## Matching a wanted Young's modulus among crystals of space group Pm

Can one of 14 crystals of space group Pm reach a Young's modulus of 87.6 GPa? A match within 7.0 GPa counts. We test candidates one after another with PET-MAD-S 1.6, run in UPET. For each candidate, the volume per atom comes from earlier calculations. They are listed here.

| candidate | volume per atom (Å³) |
|---|---|
| Ti2V2Si3Ge | 14.15 |
| NaZrAl4 | 19.08 |
| TiTa2VC2 | 12.87 |
| HfTiSiGe | 16.49 |
| Al2InSbN4 | 13.39 |
| Si2Ge3SnN8 | 12.27 |
| Ge2SnPb | 30.46 |
| NaLaZn2Cd2P4 | 21.50 |
| Al2In2SbAs3 | 26.98 |
| Mg4TeSeS2 | 26.07 |
| Al5InSb5As | 29.27 |
| CuAg5Sn2 | 18.07 |
| Y2GaBSb4 | 27.30 |
| Al2Ga4SbN5 | 13.26 |

For crystals of space group Pm, earlier results point one way. When the volume per atom is larger, the Young's modulus is mostly lower. That helps decide which candidate to try.

For TiTa2VC2, the first candidate, the Young's modulus is 282.3 GPa.

That is too high. So the next crystal should have a larger volume per atom. We pick Al5InSb5As, with 29.27 Å³. It gives 67.4 GPa.

Draw a straight line through the last two points. It reaches the target at a volume per atom of roughly 27.73 Å³. Y2GaBSb4, at 27.30 Å³, is the closest match left. It gives 84.5 GPa.

That is close enough to 87.6 GPa. The search among the crystals ends here.